## A target effective hole mass among crystals of space group Pm

The question here is which of 13 crystals of space group Pm has an effective hole mass of 1.42 mₑ, within 0.05 mₑ. The effective hole mass is calculated for one candidate at a time with LDA in GPAW.

Each candidate's minimum direct gap has been calculated before, and the table below summarizes these results.

```
candidate     minimum direct gap (eV)
Cd8Se7S                          0.48
BaSrTe2O6                        1.94
Al2In2As3P                       0.77
Ga2Sb2As3P                       0.77
Al2Ga2AsP3                       1.31
Al3InAs4                         1.20
Zn5Hg3S8                         0.71
RbKH4N2                          2.18
Mg3Cd4HgTe8                      0.83
TaVO5                            1.24
MgCd2HgTe4                       0.50
Mg3Zn2Cd3Se8                     1.16
HfPtSe2S2                        0.63
```

The choice is guided by earlier results for crystals of space group Pm, where the effective hole mass is mostly larger when the minimum direct gap is larger.

1. The first candidate is Cd8Se7S, whose effective hole mass comes out as 0.16 mₑ.
2. The result falls short of the target, so the search moves to BaSrTe2O6, whose minimum direct gap of 1.94 eV is larger. It gives 0.59 mₑ.
3. With the last result too low, RbKH4N2 is chosen next for its larger minimum direct gap of 2.18 eV. Its calculation gives 1.42 mₑ.

With this value the crystal meets the requirement, and no further candidates need to be calculated.